At which strain along [0001] under uniaxial stress does the volume per atom of MoN (P6_3mc) come to 10.03 Å³? We accept results within 0.01 Å³. The calculations use PET-OMat-S in UPET 0.3.1. Only the following settings are possible for the runs: -3, -2, -1 and 0 %.

The first result, at 0 %, is 10.12 Å³. The value so far is too high. We know that stretching a crystal usually gives it more volume. So the next run used −1 %. It gave 10.09 Å³. The last two runs give a linear estimate of about −3.0 %. The nearest available setting is −3 %. It gives 10.03 Å³. That is close enough to the target of 10.03 Å³. The search stops here.